Crystals of space group R3m screened by band gap

We look for a band gap of 1.06 eV, within 0.09 eV, among 11 crystals of space group R3m. The band gap is calculated with HSEsol in VASP 6.6.1, one candidate at a time. The structures used here come from an earlier relaxation with r2SCAN. For each candidate we already know the mean atomic mass. The table lists it.

| candidate | mean atomic mass (u) |
|---|---|
| AlGa4P5 | 46.1 |
| Cd2Hg3Se2S3 | 108.1 |
| AlCdSbS | 73.3 |
| GaBP2 | 35.6 |
| In2AsP | 83.9 |
| BiSb7 | 132.7 |
| Si7Sn3 | 55.3 |
| NaCNO | 16.3 |
| CaAlSbS | 55.2 |
| AlHgAsSe | 95.4 |
| TiNbCN | 41.7 |

To choose, we use what earlier results show for crystals of space group R3m. Those with a higher mean atomic mass mostly have a smaller band gap.

First candidate: Cd2Hg3Se2S3. Its band gap is 0.45 eV. The result is too low. We move to a lower mean atomic mass and take AlHgAsSe (95.4 u). It gives 0.99 eV. That is close enough to 1.06 eV. This crystal is the one we wanted.